Which crystal has a net spin moment per atom of 1.360 μB, within 0.080 μB? There are 8 films that contain cobalt to choose from. We calculate the net spin moment per atom for one at a time, with PBEsol in VASP.

Earlier calculations give the density of states near the Fermi level of each candidate. They are listed below.

\begin{tabular}{lrrr}
\hline
candidate & crystal structure & film & DOS within 0.2 eV of the Fermi level (states/eV per atom) \\
\hline
FeCoCu(010) & – & 8 Å, Cu at the surface & 0.8 \\
CoCu3(11-20) & R-3m & 3.7 Å & 0.6 \\
ThCo2Si2(100) & I4/mmm & 8.0 Å & 0.6 \\
Fe3Co2Ni(100) & Cmmm & 5.7 Å & 1.0 \\
FeCo2(001) & Cmcm & 4.1 Å & 1.2 \\
LaCo2P2(101) & I4/mmm & 10.6 Å & 0.8 \\
CaCo2P2(100) & I4/mmm & 5.7 Å & 0.5 \\
AlCo2(11-20) & P-3m1 & 7.9 Å & 1.1 \\
\hline
\end{tabular}

For films that contain cobalt, earlier results link the two properties: a higher density of states near the Fermi level mostly comes with a larger net spin moment per atom. This tells us which candidate to try.

First we calculate ThCo2Si2(100). This gives 0.000 μB. The value falls short of the target. Next is Fe3Co2Ni(100), with a higher density of states near the Fermi level, namely 1.0 states/eV per atom. The calculation gives 2.098 μB. The result lies above the target. So we turn to FeCoCu(010), which has a lower density of states near the Fermi level of 0.8 states/eV per atom. Its value is 1.405 μB. This crystal is the one we were looking for.